**Searching crystals of space group P6_3mc for a crystal with a chosen effective hole mass**

One of 10 crystals of space group P6_3mc is wanted with an effective hole mass of 1.72 mₑ, within 0.06 mₑ. Candidates are calculated one at a time with PBE, using CP2K.

The table below gathers the minimum direct gap of each candidate, taken from earlier calculations.

```
candidate  minimum direct gap (eV)
LiCSN                          4.6
ZnS                            2.0
Al2BN3                         4.6
ScAl2N3                        3.2
Al2GaN3                        3.1
CdS                            1.1
Ga2InN3                        0.5
VInC2                          0.7
TaInC2                         1.1
Al2InN3                        1.2
```

Past results for crystals of space group P6_3mc suggest that a larger minimum direct gap mostly comes with a larger effective hole mass. The search leans on that tendency when picking candidates.

The first candidate is Ga2InN3, and its effective hole mass comes out at 0.23 mₑ.

That is too low, so the next candidate should have a larger minimum direct gap: LiCSN, with 4.6 eV. It gives 1.70 mₑ.

This is within the tolerance of the target value, so this crystal is the answer.